The target is a formation energy of -0.45 eV/atom, within 0.10 eV/atom, among 9 crystals that contain strontium. Calculations with SevenNet-0 in SevenNet 0.13.0 were done for one candidate at a time. Values of the volume per atom from earlier calculations are available for all the candidates and are listed in the table.

| candidate | volume per atom (Å³) |
|---|---|
| SrCaZrSnO6 (P4mm) | 14.3 |
| Sr3Ru2O7 (I4/mmm) | 13.6 |
| SrGa2 (P6/mmm) | 26.4 |
| Sr2CaHf2O7 (I4mm) | 14.7 |
| BaSrZrSnO6 (F-43m) | 14.7 |
| Sr2TaBiO6 (Pmm2) | 17.5 |
| Rb2Ba3Sr3 (R3m) | 63.5 |
| Sr4P2O (I4/mmm) | 26.8 |
| Sr2MgSi2O7 (P-42_1m) | 14.3 |

Earlier results for crystals that contain strontium show that those with a larger volume per atom mostly have a higher formation energy, and this was used to guide the choice of candidates.

First, Sr2MgSi2O7 was calculated, and the result is -3.03 eV/atom.

The value is below the target, so the next candidate has a larger volume per atom. This is Rb2Ba3Sr3 (63.5 Å³), which gives 0.11 eV/atom.

As this is too high, a crystal with a smaller volume per atom was needed, and SrGa2, at 26.4 Å³, gives -0.49 eV/atom.

Since this is within the tolerance, the search ended here with the crystal that was being looked for, having needed three runs.